### Share of Cs replaced by K needed for a given effective electron mass in CsF (rock salt)

Calculations with r2SCAN, run in the unnamed plane-wave code, were used to find the share of Cs replaced by K that brings the effective electron mass of CsF (rock salt) to 0.501 mₑ, allowing a deviation of 0.005 mₑ. For this question the available runs cover 0, 25, 50, 75 and 100 % only.

The search begins at 50 %, where the result is 0.489 mₑ. The result is below what is sought. To learn which way the setting should change, a second calculation is done at 25 %, which gives 0.460 mₑ. Since the step led away from the target, the next setting, 100 %, lies on the opposite side. It gives 0.545 mₑ. As the target sits between the results at 50 % and 100 %, the next calculation uses 75 % from within that range, with the result 0.516 mₑ. Between the neighbouring settings 50 % and 75 % the result passes the target of 0.501 mₑ, but neither of them lands within the tolerance. The best available is 50 %, which gives 0.489 mₑ, and a straight line drawn between the two results meets the target at about 61 %.